This search covered 12 crystals of space group P6_3/mmc and sought a mean nearest-neighbour distance of 3.03 Å, within 0.05 Å. Each candidate was calculated individually with PBEsol using Quantum ESPRESSO.

For all candidates, the mean atomic mass was available beforehand and is listed below.

```json
[
  {"candidate": "LiAuS", "mean atomic mass (u)": 78.7},
  {"candidate": "CrMo2N", "mean atomic mass (u)": 64.5},
  {"candidate": "Ti3SiC2", "mean atomic mass (u)": 32.6},
  {"candidate": "ScMn2", "mean atomic mass (u)": 51.6},
  {"candidate": "NiCN2", "mean atomic mass (u)": 24.7},
  {"candidate": "Y2In", "mean atomic mass (u)": 97.5},
  {"candidate": "LaTiPb", "mean atomic mass (u)": 131.3},
  {"candidate": "Zn2Ga2O5", "mean atomic mass (u)": 38.9},
  {"candidate": "MnFeGe", "mean atomic mass (u)": 61.1},
  {"candidate": "Mg2PtPb", "mean atomic mass (u)": 112.7},
  {"candidate": "ScTaP2", "mean atomic mass (u)": 72.0},
  {"candidate": "K2NaAs", "mean atomic mass (u)": 44.0}
]
```

Earlier results for crystals of space group P6_3/mmc showed that those with a higher mean atomic mass mostly had a larger mean nearest-neighbour distance. This trend guided the choice of candidates.

We began with NiCN2, which gave 1.44 Å.

The result fell short of the target, so a candidate with a higher mean atomic mass was calculated next. For LaTiPb, with 131.3 u, the result was 3.05 Å.

The search among crystals ended here, as this candidate matched the target within the tolerance.